# Searching gallium vacancies in crystals that contain arsenic for a wanted defect formation energy

This entry follows a search among 9 gallium vacancies in crystals that contain arsenic for a defect formation energy of 2.070 eV, to within 0.040 eV. Each candidate was calculated in turn with MACE-MPA-0+D3(BJ) in MACE 0.3.16.

Previous calculations already provide the outward shift of the neighbours for all candidates. They are collected in the table.

| candidate | crystal structure | defect | mean outward shift of neighbours (Å) |
|---|---|---|---|
| GaAs | wurtzite | Ga vacancy, cell of 35 atoms | -0.26 |
| GaIn3As3P | R3m | Ga vacancy, cell of 31 atoms | -0.15 |
| Al3Ga3SbAs5 | P3m1 | Ga vacancy (site 3 of 3), cell of 35 atoms | -0.25 |
| Ga3AlAs4 | P3m1 | Ga vacancy (site 2 of 3), cell of 31 atoms | -0.28 |
| AlGaSbAs | R3m | Ga vacancy, +0.8% biaxial strain in the (0001) plane, cell of 27 atoms | -0.32 |
| Ga2In3As5 | R3m | Ga vacancy (site 2 of 2), cell of 39 atoms | -0.29 |
| Al3Ga4As7 | C2 | Ga vacancy (site 1 of 2), cell of 27 atoms | -0.29 |
| Ga5As3N2 | Imm2 | Ga vacancy (next to 4 As), cell of 29 atoms | -0.33 |
| AlGa2In3As6 | Cm | Ga vacancy (site 2 of 2), cell of 35 atoms | -0.28 |

For gallium vacancies in crystals that contain arsenic, previous calculations suggest a simple rule: where the outward shift of the neighbours is larger, the defect formation energy is mostly higher. The next candidate is picked accordingly.

Starting with the Ga vacancy in Ga3AlAs4, the calculated defect formation energy is 2.833 eV. Since the value is too high, the next candidate should have a smaller outward shift of the neighbours. That is the Ga vacancy in Ga5As3N2, at -0.33 Å, and it yields 1.577 eV. Drawing a straight line through the two most recent results gives an outward shift of the neighbours of roughly -0.31 Å. Among those left, the Ga vacancy in AlGaSbAs (-0.32 Å) is nearest, and its result is 1.894 eV. Below the target, so the search turns to a larger outward shift of the neighbours. For the Ga vacancy in Ga2In3As5, with an outward shift of the neighbours of -0.29 Å, the result is 2.096 eV. This crystal is the one we were looking for, so the search stops here.